At which biaxial strain in the (001) plane does the volume per atom of Pb2SeS (P4/nmm) reach 28.27 Å³, within 0.08 Å³? We answer this with r2SCAN calculations in VASP. We can only run the calculations at -1.5, -0.75, 0, +0.75 and +1.5 %.

First run: -1.5 %, giving 27.37 Å³.

The current value is too low, and stretching a crystal usually gives it more volume. We therefore try -0.75 % and get 27.74 Å³.

A straight line through the last two points gives about +0.32 %. The nearest available setting is 0 %. It yields 28.12 Å³.

That is closer, but not there yet. Going further, to +0.75 %, gives 28.50 Å³.

Neighbouring settings 0 % and +0.75 % bracket the target of 28.27 Å³. Neither result is close enough. The nearer one is 0 %, with 28.12 Å³. A straight line between them meets the target at about +0.30 %.